Which of the crystals that contain scandium has the wanted Young's modulus

I searched 12 crystals that contain scandium for a Young's modulus of 83.4 GPa, allowing 9.0 GPa either way, calculating one candidate at a time with PET-OMat-S in UPET 0.3.1.

From earlier calculations I already have the formation energy of every candidate. They are listed here:

| candidate | formation energy (eV/atom) |
|---|---|
| ScAl2 (cubic Laves) | −0.4963 |
| Sc4GaN5 (C2/m) | −1.5577 |
| ScAlCdCu (F-43m) | −0.1976 |
| Sc3Zn (Cu3Au type) | −0.1013 |
| Sc3GaIn2N6 (Pm) | −0.8514 |
| Sc3SnC (Pm-3m) | −0.8145 |
| Sc2AlGaN4 (P-1) | −1.2300 |
| ScHfCo2 (P4/mmm) | −0.4045 |
| Y4ScAs5 (I4/m) | −1.5042 |
| ScAl5N6 (R3) | −1.4665 |
| ScAlGa2In2N6 (Cm) | −0.6262 |
| YSc4N5 (Immm) | −1.8952 |

Among crystals that contain scandium, the earlier calculations mostly pair a higher formation energy with a lower Young's modulus. I applied this rule only to crystals that contain scandium when choosing the next candidate.

I started with ScAl5N6, whose Young's modulus came out as 247.9 GPa.

Too high. I picked ScHfCo2 next, with a higher formation energy of −0.4045 eV/atom, and obtained 155.9 GPa.

That is too high, so I moved to a crystal with a higher formation energy: Sc3Zn, at −0.1013 eV/atom. It gave 77.8 GPa.

The value is close enough to 83.4 GPa, so this crystal is the one I wanted, found after three runs.